# Searching films that contain germanium for a given surface energy

There are 13 films that contain germanium to choose from, and the goal is a surface energy of 1.821 J/m² within 0.040 J/m². Candidates are calculated in turn with SevenNet-0+D3(BJ) in SevenNet. Here is the mean nearest-neighbour distance of each candidate, taken from earlier calculations:

```
candidate          crystal structure    film  mean nearest-neighbour distance (Å)
GeO2(0001)                    P3_221   5.7 Å                               1.7101
Mg6SiGe2(100)                   Immm   4.5 Å                               2.6985
Si3GeO8(010)                    Cmmm   9.1 Å                               1.7630
SiGeN2O(100)                    P2_1   9.7 Å                               1.6876
SiGeO4(100)                   Pmn2_1   7.0 Å                               1.7709
ZrGeO4(010)                     Cmmm   6.8 Å                               1.9200
LiGeBO4(100)                     I-4   4.5 Å                               1.5771
Al2SiGeO7(010)                    Cm   7.8 Å                               1.7268
GeSnO4(100)                  P-42_1m   6.9 Å                               1.9051
Ca4SiGe(101)                  P4/mmm   8.2 Å                               3.0470
TiGeO4(010)                     Cmmm   9.6 Å                               1.8938
HfGeO4(010)                     Cmmm  10.0 Å                               1.9447
SiGe2Pb3C6(10-10)               P31m  10.4 Å                               2.0211
```

Earlier results for films that contain germanium show that those with a larger mean nearest-neighbour distance mostly have a lower surface energy. That guides the choice of the next candidate. I started with GeO2(0001) and got a surface energy of 1.757 J/m². The result is below the target, so I moved to a crystal with a smaller mean nearest-neighbour distance, namely SiGeN2O(100) at 1.6876 Å. It gives 1.831 J/m². This is close enough to 1.821 J/m², and the search ends here after two runs.